## Tuning the biaxial strain in the (001) plane to reach a chosen strain normal to the plane for BaPt2S3 (P4_12_12)

Task: find the biaxial strain in the (001) plane that gave BaPt2S3 (P4_12_12) a strain normal to the plane of 1.3 %, to within 0.2 %. The calculations were done with PET-OMAD-S in UPET. Runs could be carried out only at -1.6, -0.8, +0.8 and +1.6 %, so the search was restricted to these settings.

The search started with a run at -0.8 %, which gave 0.7 %. At this stage the value was too low. It is known that a crystal that is stretched in a plane usually gets thinner across it. The search therefore continued with -1.6 %, and the result was 1.4 %.

This was within the tolerance of the target, and the search ended after two runs. Interpolating between the runs, exactly 1.3 % would have been reached at about -1.486 %.